Which of 9 crystals of space group R-3m that contain oxygen has a minimum direct gap of 2.58 eV, give or take 0.06 eV? To answer this, we calculate the minimum direct gap of one candidate after another, using LDA in CP2K.

The mean atomic mass of every candidate is known in advance and is given in the following table.

| candidate | mean atomic mass (u) |
|---|---|
| NaInO2 | 42.5 |
| ScTlO2 | 70.3 |
| GaInCu2O4 | 47.0 |
| RbKGe2O3 | 45.4 |
| MgO2 | 18.8 |
| RbKPb2O3 | 83.9 |
| Mg3Zn2O5 | 28.4 |
| Rb2CdSe2O6 | 48.8 |
| RbKSn2O3 | 58.6 |

Since earlier results for crystals of space group R-3m that contain oxygen show that those with a higher mean atomic mass mostly have a smaller minimum direct gap, we let the mean atomic mass guide our choice.

As a first candidate we take NaInO2, which gives 2.18 eV.

That falls short of the target, so we move to Mg3Zn2O5, which has a lower mean atomic mass of 28.4 u. The calculation gives 2.39 eV.

Too low. A crystal with a lower mean atomic mass should bring us closer, so we try MgO2 with 18.8 u, which gives 2.55 eV.

With this result the search is over, because this crystal is the one being sought.